### Tuning the lattice parameter a of KSnI2Br (Amm2) by pressure

At which pressure does the lattice parameter a of KSnI2Br (Amm2) come to 5.72 Å, within 0.02 Å? Calculations with r2SCAN in VASP answer this. Runs are available only at the following settings: 0, 1.5, 3 and 6 GPa.

At 1.5 GPa, the starting point, the result is 5.85 Å.

At this point the value is too high. We know that pressure usually shortens the lattice parameters. Following that, the next choice is 3 GPa, and the result is 5.73 Å.

That falls within the tolerance, which completes the search in two runs.